Among 11 crystals of space group I-42m, which one has a volume per atom of 21.826 Å³, within 0.600 Å³? r2SCAN calculations in VASP 6.6.1 are run for one candidate at a time. The mean atomic mass of each candidate is already known:

```
candidate   mean atomic mass (u)
Na2SrPbS4                     59
Al2SnPbO6                     48
CdAg2GeTe4                   114
Na2SrSnS4                     48
Na2SrGeS4                     42
Cu2HgSbS4                     72
HfBeAg2S4                     66
LaLuIn2O6                     64
HfTi3O8                       38
LuYAl2O6                      41
Cu2AgPSe4                     73
```

For crystals of space group I-42m, mean atomic mass and volume per atom mostly rise together: a higher mean atomic mass, a larger volume per atom. This guides which candidate comes next.

LuYAl2O6 is calculated first. It gives 9.927 Å³. That is too low. So the next candidate has a higher mean atomic mass: Cu2HgSbS4, with 72 u. It gives 22.002 Å³. This crystal meets the target. Done.